A target minimum optical phonon frequency among crystals of space group I-42d

Among 11 crystals of space group I-42d, we looked for one with a minimum optical phonon frequency of 40.9 cm⁻¹, allowing 3.0 cm⁻¹, and evaluated the candidates one by one with PBEsol in the unnamed plane-wave code. The mean atomic mass, already known for every candidate, is listed below.

```
candidate  mean atomic mass (u)
MgHgTe2                  120.02
MgCdTe2                   97.98
In2SbAs                  106.58
AgInTe2                  119.47
TlCuTe2                  130.78
AgGaS2                    60.43
LiAlO2                    16.48
CuBS2                     34.62
CdSiP2                    50.61
ScCuS2                    43.16
ZnBeS2                    34.63
```

For crystals of space group I-42d, earlier results show a lower minimum optical phonon frequency mostly where the mean atomic mass is higher, so this trend guides the search. Starting with AgInTe2, we obtain 30.6 cm⁻¹. This is too low, so we turned to a crystal with a lower mean atomic mass: MgCdTe2, whose mean atomic mass is 97.98 u, gives 39.4 cm⁻¹. That is close enough to the target, 40.9 cm⁻¹, and the search ends with this crystal after two runs.